Among 13 films with (010) faces, one with an electron affinity of 3.706 eV, within 0.090 eV, is sought. Calculations use r2SCAN in VASP, one candidate per run.

For each candidate, band gap is already available from earlier calculations:

```
candidate         crystal structure    film  band gap (eV)
Zn2SnO4(010)                   Pbam  14.6 Å            1.9
HfTiS4(010)                      Pc  18.6 Å            0.9
LaTaO4(010)                    P2/c  17.0 Å            4.4
KCSN(010)                      Pbcm   9.9 Å            4.7
AlAgO2(010)                  Pna2_1   6.9 Å            1.3
GeSnTe2(010)                     Cm   6.4 Å            0.7
Zn2BeTeS2(010)                 Imm2   3.9 Å            2.4
CaCd2C3N6(010)                 C2/m  10.7 Å            2.9
TaNbO5(010)                  P2_1/m   5.7 Å            2.7
Al2GaAsP2(010)                 Imm2   9.8 Å            1.2
Cd4TeSeS2(010)                   Cm   6.4 Å            2.1
GaIn4Sb3As2(010)                 Cm   4.4 Å            1.5
SiO2(010)                        Cc   8.7 Å            2.4
```

Within films with (010) faces, earlier results link a larger band gap to a smaller electron affinity in most cases. The selection relies on this.

1. First run: CaCd2C3N6(010), giving 2.577 eV.
2. Since the value falls short of the target, GaIn4Sb3As2(010) is chosen next for its smaller band gap of 1.5 eV. Result: 3.652 eV.

This crystal meets the target of 3.706 eV within tolerance. The search ends after two runs.